Locating the pressure at which PtRu (WC type) attains a given volume per atom

At which pressure does the volume per atom of PtRu (WC type) come to 13.80 Å³, to within 0.02 Å³? This question is addressed through AM05 calculations carried out in VASP. Runs are possible at 0, 2, 4, 6 and 8 GPa and at no other settings.

The initial run was made at 8 GPa and produced 13.77 Å³. Because pressure lowers the volume per atom, a value that is too low indicates which side of the range to pursue. The run at 4 GPa was chosen on that basis and yields 13.93 Å³. Since the target falls between the values obtained at 4 GPa and 8 GPa, an intermediate setting, 6 GPa, was chosen next. The result was 13.85 Å³. No setting was found. The settings 6 GPa and 8 GPa are neighbours, and their results enclose the target of 13.80 Å³, but each lies outside the tolerance. The result of 8 GPa, 13.77 Å³, is the closer one. By linear interpolation, the target corresponds to approximately 7.2 GPa.